At which biaxial strain in its plane does the maximum zone-centre phonon frequency without LO shift of GaInS2 (single layer) come to 336.20 cm⁻¹, within a tolerance of 1.00 cm⁻¹? To answer this, a series of PET-MAD-S 1.6 calculations was run in UPET. Calculations are available only at -2, -1, 0, +1 and +2 %, so the answer can be given only in terms of these settings.

Starting at +1 %, the first run returns 324.53 cm⁻¹.

The value lies below the target, but one run alone cannot show which way to go, and a second run at 0 % therefore follows. It gives 331.90 cm⁻¹.

A straight line through the last two runs reaches the target at about -0.6 %. The nearest available setting is -1 %, which gives 339.06 cm⁻¹.

At this point the search stops without success. The results for -1 % and 0 % enclose the target of 336.20 cm⁻¹, yet these neighbouring settings both miss the tolerance. Of the two, -1 % comes closest with 339.06 cm⁻¹, and a linear estimate between them puts the target at approximately -0.6 %.

For reference, the table that follows lists every run discussed so far, arranged in the sequence in which it was performed.

| strain (%) | max. phonon at Γ, no LO shift (cm⁻¹) |
|---|---|
| 1 | 324.53 |
| 0 | 331.90 |
| -1 | 339.06 |